Finding the strain along [0001] under uniaxial stress at which GeSb4Te7 (P-3m1) reaches a target uniaxial stress

I search for the strain along [0001] under uniaxial stress that brings the uniaxial stress of GeSb4Te7 (P-3m1) to -0.337 GPa ± 0.030 GPa, calculating with rev-vdW-DF2 in Quantum ESPRESSO 7.5. Runs are available at -1, -0.5, +0.5 and +1 % and at no other settings.

Starting at +1 %, I get 0.300 GPa. So far the result is too high. Because more stretching needs more tensile stress, the next run used +0.5 %. It gives 0.160 GPa.

Fitting a straight line to the last two runs, I expect the target near -1.28 %. The run at -1 %, the nearest option, gives -0.324 GPa. This result lies within the tolerance of the target, and I stop after three runs.